Among 13 tellurium-doped crystals that contain sulfur, one with a maximum gap near the Fermi level within 0.080 eV of 1.446 eV is sought. Calculations with r2SCAN in VASP 6.6.1 are run for one candidate at a time. For each candidate, the distance to the site's neighbours is already known from earlier calculations:

| candidate | crystal structure | defect | mean distance to neighbours (Å) |
|---|---|---|---|
| TiSn3S8 | R-3m | Te-doped, cell of 24 atoms | 2.88 |
| Cd4Hg2Se5S | P3m1 | Te-doped, cell of 36 atoms | 2.80 |
| Cd2SeS | P3m1 | Te-doped, cell of 36 atoms | 2.78 |
| BaS2 | C2/c | Te-doped, cell of 24 atoms | 2.45 |
| Pt3Se4S2 | – | Te-doped, sheet, cell of 27 atoms | 2.65 |
| Mg2SeS | P-4m2 | Te-doped, cell of 32 atoms | 2.72 |
| Ag3SBr | R3 | Te-doped, cell of 35 atoms | 2.78 |
| MgCd5S6 | P3m1 | Te-doped, cell of 36 atoms | 2.78 |
| CuCSN | R3m | Te-doped, cell of 32 atoms | 2.02 |
| Zn3HgSe2S2 | Pmm2 | Te-doped, cell of 32 atoms | 2.60 |
| CdZnS2 | P3m1 | Te-doped, cell of 36 atoms | 2.66 |
| ZnS | zinc blende | Te-doped, cell of 32 atoms | 2.56 |
| Ag3PS4 | Pmn2_1 | Te-doped, cell of 32 atoms | 2.45 |

Within tellurium-doped crystals that contain sulfur, earlier results point to a smaller maximum gap near the Fermi level for those with a larger distance to the site's neighbours, in most cases. This serves as a guide in the search.

For Te-doped Ag3SBr, the first candidate, the result is 0.886 eV.

With the result too low, Te-doped Pt3Se4S2 follows, having a smaller distance to the site's neighbours of 2.65 Å. It gives 1.452 eV.

Here the search is complete. This is the crystal that matches 1.446 eV.